Searching crystals with the rutile structure for a target volume per atom

Which of 15 crystals with the rutile structure has a volume per atom of 7.6 Å³, within 0.9 Å³? The volume per atom is calculated with r2SCAN in VASP, one candidate at a time. The table gives the mean atomic mass, already known, for every candidate.

```
candidate  mean atomic mass (u)
PbO2                         80
InSb2                       119
TiTe2                       101
WSe2                        114
SnTe2                       125
MgF2                         21
PtSe2                       118
BiSe2                       122
AsTe2                       110
PbF2                         82
PbS2                         90
ZnF2                         34
Ta2N                        125
SiO2                         20
PbSe2                       122
```

Earlier results for crystals with the rutile structure link mean atomic mass and volume per atom: where the mean atomic mass is higher, the volume per atom is mostly larger. This rule guides the search.

1. First up is TiTe2, with a result of 28.6 Å³.
2. That lies above the target. Choosing a lower mean atomic mass leads to SiO2, at 20 u, which gives 7.8 Å³.

This crystal is the one that was looked for, so the search ends here.